# Thickness of a film with (010) faces as a control on the electron affinity of Cd3HgTe4 (Cm)

I sought the thickness of a film with (010) faces at which the electron affinity of Cd3HgTe4 (Cm) comes to 3.70 eV with a tolerance of 0.04 eV, running LDA calculations in SIESTA at several settings. The geometries come from an earlier relaxation with PBEsol. Calculations are available only at the following settings: 4.6, 6.9, 9.2 and 11.5 Å.

The first run, at 11.5 Å, gives 4.05 eV.

I began at one end of the range of settings, and the result there was too high. All remaining candidates lie on the opposite side, so the second run uses 6.9 Å. It gives 3.71 eV.

With this result inside the tolerance, no further runs are needed. The search took two runs.